### Search over share of Cl replaced by Br for a specified volume per atom of LiCl (rock salt)

This entry records a search for the share of Cl replaced by Br at which LiCl (rock salt) has a volume per atom of 18.0 Å³, to within 0.2 Å³. All runs use PBEsol in VASP. Calculations could be carried out only at the following settings: 0, 25, 50, 75 and 100 %.

The initial run at 100 % returned 19.8 Å³. Because the first run was made at the extreme setting and its result was too high, the search can proceed in one direction only. The run at 75 % followed and gave 19.0 Å³. According to a linear estimate based on the last two runs, the target lies at about 44 %. The nearest possible setting is 50 %, and it gave 18.1 Å³. The result agrees with the target of 18.0 Å³ within the tolerance, so no further runs are needed. The search took three runs.